## Locating the strain along [001] under uniaxial stress at which Zn6Al3GaO12 (Cm) attains a required uniaxial stress

The aim here is to find the strain along [001] under uniaxial stress for which Zn6Al3GaO12 (Cm) has a uniaxial stress of -1.4 GPa, to within 0.2 GPa. Calculations were carried out with the unnamed code at the PBE level. Runs are available at -2, -1, +1 and +2 % and at no other settings.

Starting at +2 %, we obtain 2.4 GPa. Because more stretching needs more tensile stress, a result that is too high points towards -1 %. The calculation at that setting gives -1.3 GPa. As this falls within the tolerance, the search stops, having taken two runs in total.